Goal: a minimum direct gap of 1.88 eV for Zr2SnPbO6 (Pmm2), within 0.01 eV, by adjusting the strain along [010] under uniaxial stress. All runs use PBE in VASP. Runs are possible at -0.75, 0, +0.75 and +1.5 %, and at no settings outside this list.

Starting at 0 %, I get 1.91 eV.
That is too high, and one run does not tell me which way to go, so I make a second run at +0.75 %. It gives 1.88 eV.
With that, the target is met and no further runs are needed.